### Screening crystals that contain titanium for a given formation energy

Which of 8 crystals that contain titanium has a formation energy of −0.600 eV/atom, within 0.100 eV/atom? The formation energy is calculated with PBEsol in GPAW, one candidate at a time.

From earlier calculations, the volume per atom is known for each candidate. The values are:

<table>
<tr><th>candidate</th><th>volume per atom (Å³)</th></tr>
<tr><td>TiFeO3 (R3c)</td><td>10.2</td></tr>
<tr><td>MgTiF6 (R-3)</td><td>14.3</td></tr>
<tr><td>TiNbCN (P-6m2)</td><td>12.0</td></tr>
<tr><td>Ti2NbWO8 (Immm)</td><td>10.9</td></tr>
<tr><td>La2MgTiO6 (P2_1/c)</td><td>12.1</td></tr>
<tr><td>TiAl3 (P4/mmm)</td><td>16.1</td></tr>
<tr><td>Ti2AuPd (Pmm2)</td><td>15.7</td></tr>
<tr><td>ZrHf2TiO8 (P-4m2)</td><td>10.6</td></tr>
</table>

For crystals that contain titanium, earlier results link a larger volume per atom to a higher formation energy in most cases. Candidates are chosen with this in mind.

The search starts with TiAl3, which gives −0.176 eV/atom. Above target, so the next candidate is MgTiF6, with a smaller volume per atom of 14.3 Å³. It gives −3.474 eV/atom. Linear estimate from the last two results: a volume per atom of about 15.9 Å³. The closest remaining candidate is Ti2AuPd, at 15.7 Å³. Result: −0.490 eV/atom. Outcome: no crystal found. Taken together, the results and the search rule put the expected volume per atom between 14.3 Å³ and 15.7 Å³. None of the candidates not yet computed falls in this interval. Closest value obtained: −0.490 eV/atom, for Ti2AuPd.